## Search for the strain along [110] under uniaxial stress that gives AlRu (CsCl type) a target Fermi velocity

For AlRu (CsCl type), the strain along [110] under uniaxial stress is varied until the Fermi velocity equals 5.714 ×10⁵ m/s within 0.005 ×10⁵ m/s. All runs use PBEsol in the unnamed code. The available settings are limited to -1.6, -0.8, 0, +0.8 and +1.6 %.

The first run is made at 0 %. Result: 5.696 ×10⁵ m/s. This lies below the target. For a second point, the run at +1.6 % gives 5.635 ×10⁵ m/s.

A linear estimate from the last two runs puts the target near -0.47 %. The closest setting available is -0.8 %, which gives 5.715 ×10⁵ m/s. This is close enough to the target. The search was completed in three runs.